Which of 12 crystals that contain lithium has a maximum zone-centre phonon frequency without LO shift of 370.4 cm⁻¹, within 30.0 cm⁻¹? We calculate the maximum zone-centre phonon frequency without LO shift for one candidate at a time, with PET-MAD-S 1.6 in UPET 0.3.1. For each candidate, the mean nearest-neighbour distance comes from earlier calculations. They are listed here.

```
candidate   structure  mean nearest-neighbour distance (Å)
Li3Hg           Fm-3m                                2.812
LiBC         P6_3/mmc                                1.838
NaLiB2F8         Amm2                                1.527
LiAg2Pb       Heusler                                2.941
Li2AlCuN2      Pmn2_1                                1.945
Ba2Li2CS        P-6m2                                2.630
LiPbP        P4_2/mmc                                2.552
Ca4Li2ZnCd       R-3m                                3.264
NaLiTa2O4       P-3m1                                2.153
Li2AgHF2        P-3m1                                2.094
LiAgH2           R-3m                                2.100
Na5LiSe6        P-62m                                2.695
```

Among crystals that contain lithium, a larger mean nearest-neighbour distance mostly goes with a lower maximum zone-centre phonon frequency without LO shift, according to earlier results. The search uses this to pick the next candidate.

1. The search begins with Li2AgHF2. The calculation gives 1009.5 cm⁻¹.
2. That is too high. So the next crystal should have a larger mean nearest-neighbour distance. We pick LiAg2Pb, with 2.941 Å. It gives 227.3 cm⁻¹.
3. Draw a straight line through the last two points. It reaches the target at a mean nearest-neighbour distance of roughly 2.786 Å. Li3Hg, at 2.812 Å, is the closest match left. It gives 355.1 cm⁻¹.

That matches the target of 370.4 cm⁻¹. The search ends here, after three runs.